This search varies the share of Si replaced by Ge for CuPdSi4 (R-3m). The target is a density of 6.6 g/cm³, give or take 0.1 g/cm³. The calculations use PBE in the unnamed code. Calculations can be done for 0, 25, 50, 75 and 100 % and for no other setting.

We start at 0 %. The result is 5.0 g/cm³. The first run at an extreme setting gave a value that was too low. This leaves settings on one side only. We therefore try 25 %. The result is 5.5 g/cm³. Drawing a straight line through the last two results gives about 80 %. The nearest setting we can use is 75 %. There the value is 6.6 g/cm³. This result meets the target. The search stops after three runs.